Crystals of space group Pm screened by effective hole mass

Among 11 crystals of space group Pm, one is sought whose effective hole mass lies within 0.060 mₑ of 0.994 mₑ. Each candidate is calculated in turn with r2SCAN in VASP. The structures used here come from an earlier relaxation carried out with rev-vdW-DF2.

Earlier calculations give the following values of band gap for the candidates.

\begin{tabular}{lr}
\hline
candidate & band gap (eV) \\
\hline
HfPtSe2S2 & 0.69 \\
Sn4TeSeS2 & 0.65 \\
Mg2CdSn5Se8 & 0.91 \\
Mo4Te6SeS & 0.73 \\
WMo3Te5S3 & 0.85 \\
Ge3SnO4 & 1.15 \\
Ge2Sn2Te2SeS & 0.47 \\
Ge8TeSe5S2 & 0.80 \\
Ge8Te3Se4S & 0.53 \\
Ge4Te3S & 0.32 \\
Ge3SnS4 & 1.11 \\
\hline
\end{tabular}

Earlier results for crystals of space group Pm show that those with a larger band gap mostly have a larger effective hole mass. This guides the choice of candidates.

Sn4TeSeS2 is calculated first, giving an effective hole mass of 0.247 mₑ. Since the value lies below the target, Mg2CdSn5Se8 is chosen for its larger band gap of 0.91 eV. Its result is 1.014 mₑ. That identifies the crystal in question, and the search stops here.